Finding a crystal with a set minimum direct gap among crystals that contain thorium

One of 10 crystals that contain thorium is wanted whose minimum direct gap is 0.71 eV within 0.10 eV. The minimum direct gap comes from PBEsol runs in VASP 6.6.1, one crystal per run. The candidates and their formation energies, as obtained in earlier calculations:

| candidate | structure | formation energy (eV/atom) |
|---|---|---|
| ThTi2O6 | C2/c | -3.437 |
| ThCdSe3 | Cmcm | -1.240 |
| ThPdSn | half-Heusler | -0.895 |
| Th2TeN2 | I4/mmm | -1.907 |
| ThZnSe3 | Cmcm | -1.239 |
| ThIn4C4 | I4/m | 0.720 |
| Th2SN2 | I4/mmm | -1.970 |
| ThZrTiO6 | Cm | -3.529 |
| Th2ZrO6 | P-3m1 | -3.797 |
| Th2PIO2 | P4mm | -2.609 |

Among crystals that contain thorium, a higher formation energy has mostly gone with a smaller minimum direct gap in earlier results, and the search uses this.

First run: Th2TeN2, giving 1.50 eV. Since that is too high, ThZnSe3, with a higher formation energy of -1.239 eV/atom, is next. Result: 0.66 eV. This crystal is the one sought, and the search ends here.